This search looks for the biaxial strain in the (110) plane at which the minimum direct gap of SiC (zinc blende) hits 4.973 eV to within 0.010 eV, using r2SCAN as implemented in the unnamed code. The setup allows runs at 0, +0.5, +1 and +1.5 % and at nothing in between.

We start at 0 % and get 5.048 eV.

Because the first run already used an extreme setting and its value was too high, the search can only move in one direction. We tried +0.5 % next, which gives 4.974 eV. The result lies within the tolerance, and we stop the search at this point.